### The band gap of SiGe4 (Imma) as a function of biaxial strain in the (010) plane, and where it meets the target

We want to find the biaxial strain in the (010) plane at which SiGe4 (Imma) has a band gap of 0.878 eV, within 0.020 eV. The runs are done with mBJ, using VASP 6.6.1. The geometry of each crystal comes from an earlier relaxation with PBEsol. It is worth stating the constraint explicitly: the only settings available for runs are -3, -2, -1 and 0 %.

A first run at 0 % yields 0.995 eV.

With the first run at one end of the range and its value too high, there is only one direction left to search. -1 % comes next and yields 0.883 eV. That lies within the tolerance of the target, so the search ends here.